To find the biaxial strain in the (001) plane at which Fe3NiB2 (Fmm2) has a mean nearest-neighbour distance of 2.1065 Å (within 0.0020 Å), I ran a series of LDA calculations in VASP. Please keep in mind that only -2, -1, 0, +1 and +2 % can be computed. Intermediate settings are not accessible.

At 0 %, the calculation gives 2.0880 Å. At this point the result is too low. It is known that stretching a crystal usually moves its atoms apart, so the search moves to +1 %. This gives 2.0970 Å.

Linearly, the target would be reached at about +2.1 %. The nearest setting available is +2 %, and it yields 2.1070 Å. With the result inside the tolerance, the search stops at this point.